Crystals of two elements with a specified maximum zone-centre phonon frequency without LO shift

The task is to find, among 8 crystals of two elements, one with a maximum zone-centre phonon frequency without LO shift within 10 cm⁻¹ of 75 cm⁻¹. Each candidate requires a separate r2SCAN calculation in the unnamed plane-wave code. Values of mean nearest-neighbour distance for the candidates, from earlier calculations:

| candidate | mean nearest-neighbour distance (Å) |
|---|---|
| SiC2 (P3m1) | 1.72 |
| PbF2 (Pnma) | 2.42 |
| SnPb (R-3m) | 3.44 |
| PdGe (NiAs type) | 2.56 |
| Th2Ag (I4/mcm) | 3.12 |
| LiPt (WC type) | 2.63 |
| AlMo3 (Cu3Au type) | 2.79 |
| NbW3 (P4/mmm) | 2.77 |

The choice is guided by earlier results for crystals of two elements, in which a larger mean nearest-neighbour distance was mostly accompanied by a lower maximum zone-centre phonon frequency without LO shift.

The first candidate is AlMo3, with a maximum zone-centre phonon frequency without LO shift of 340 cm⁻¹.

Too high. Next: Th2Ag, with a larger mean nearest-neighbour distance (3.12 Å). Result: 149 cm⁻¹.

From a straight line through the two latest results, the mean nearest-neighbour distance sought is about 3.25 Å, so SnPb, whose mean nearest-neighbour distance of 3.44 Å is nearest among those remaining, is calculated next. It gives 72 cm⁻¹.

This is the crystal sought. The search is complete after three runs.